Target volume per atom for CoSi2 (fluorite), varying the strain along [001] under uniaxial stress

For CoSi2 (fluorite), the strain along [001] under uniaxial stress is varied until the volume per atom is 12.81 Å³ within 0.01 Å³. Each run is a PET-OMat-S calculation in UPET. The settings open to us are limited to -3, -2, -1 and 0 %.

A first calculation at -2 % yields 12.74 Å³. Current result too low, and stretching a crystal usually gives it more volume, so the search moves to -1 %. Result: 12.78 Å³. By a straight line through the last two points, the target lies at about -0.2 %. The run at 0 %, the closest setting available, gives 12.81 Å³. Close enough to 12.81 Å³, and the search stops here.